The question is at which biaxial strain in the (111) plane the mean nearest-neighbour distance of GaAs (Pa-3) reaches 2.3660 Å, within 0.0010 Å. I answered it with calculations using Tersoff in LAMMPS. Keep in mind that calculations could only be done for -3, -1.5, 0, +1.5 and +3 %.

At -3 %, the first calculation comes out at 2.3626 Å.

The value so far is too low. Since stretching a crystal usually moves its atoms apart, the next setting to try is -1.5 %, which gave 2.3655 Å. Close enough: the result is within tolerance, and two runs were needed in total.